Matching a required transverse speed of sound within a set of crystals of three elements

We are looking for a transverse speed of sound of 3.882 km/s, within 0.050 km/s, among 11 crystals of three elements. The transverse speed of sound is calculated for one crystal at a time, with rigid-ion Morse in LAMMPS.

We already know the mean atomic mass of every candidate, as listed below.

```
candidate	mean atomic mass (u)
Mn2NiO3 (P-3m1)	36.1
Si3SnO8 (Pmmm)	27.6
Si3GeO8 (C2/m)	23.7
MgSc2O4 (R3m)	25.5
Mg4ZnO5 (I4/mmm)	24.3
GeSnO4 (Pmmm)	42.6
ZrGeO4 (I4_1/amd)	38.0
Al4GeO8 (C2/m)	23.7
Ti3SnO8 (C222)	32.5
Sc2SnO5 (Cmcm)	36.1
CrFeO3 (R3c)	31.2
```

To choose the next candidate, we use a trend from earlier results for crystals of three elements: where the mean atomic mass is higher, the transverse speed of sound is mostly lower.

We start with Ti3SnO8, which gives 4.013 km/s. Since the result exceeds the target, the next candidate has a higher mean atomic mass. This is Mn2NiO3 (36.1 u), which gives 3.856 km/s. This crystal fits the target, and the search is done.